Working out the biaxial strain in the (0001) plane needed for a given mean nearest-neighbour distance in SiGe2Pb (P3m1)

What we set out to find was the biaxial strain in the (0001) plane that brought the mean nearest-neighbour distance of SiGe2Pb (P3m1) to 2.5280 Å within 0.0010 Å, using PBE calculations in VASP 6.6.1. Only the settings -1.5, -0.75, 0, +0.75 and +1.5 % are admissible for the calculations.

To begin with we ran at +1.5 %, and the result was 2.5312 Å. At this point the value was too high. We knew that stretching a crystal usually moves its atoms apart, so we moved to +0.75 %, which gave 2.5239 Å. We ran out of settings without a match. The neighbouring settings +0.75 % and +1.5 % bracketed 2.5280 Å, yet both results missed the tolerance. Of the two, +1.5 % came closest, at 2.5312 Å. Drawing a straight line between them put the target at roughly +1.17 %.